### Searching among crystals of space group P-4m2 that contain carbon for a wanted Debye temperature

In this part I wanted to find out which of 12 crystals of space group P-4m2 that contain carbon has a Debye temperature of 325.92 K, within 20.00 K. I calculated the Debye temperature for one candidate at a time with PET-OMat-S in UPET 0.3.1.

The candidates and their known mean atomic mass are given in the following table.

| candidate | mean atomic mass (u) |
|---|---|
| Ge3C | 57.5 |
| SiC3 | 16.0 |
| NbSiC2 | 36.3 |
| Sc2Pd3Ru3C2 | 73.6 |
| GeSn4C3 | 72.9 |
| Ti3V3Tl2C2 | 72.9 |
| Si3C | 24.1 |
| Si4GeC3 | 27.6 |
| GePb4C3 | 117.2 |
| Sc2Fe3Ru3C2 | 58.5 |
| GePb2C | 124.8 |
| Si2GeC | 35.2 |

Since earlier results for crystals of space group P-4m2 that contain carbon show that a higher mean atomic mass mostly means a lower Debye temperature, I used the mean atomic mass to decide where to look next.

1. My first calculation was for Si3C, with a result of 713.06 K.
2. Since the result was above the target, I moved to a higher mean atomic mass and tried Sc2Fe3Ru3C2 (58.5 u), which gave 508.94 K.
3. The value was too high. I therefore picked Sc2Pd3Ru3C2, with a higher mean atomic mass of 73.6 u, and got 336.22 K.

This crystal is the one I was looking for, so the search ended there.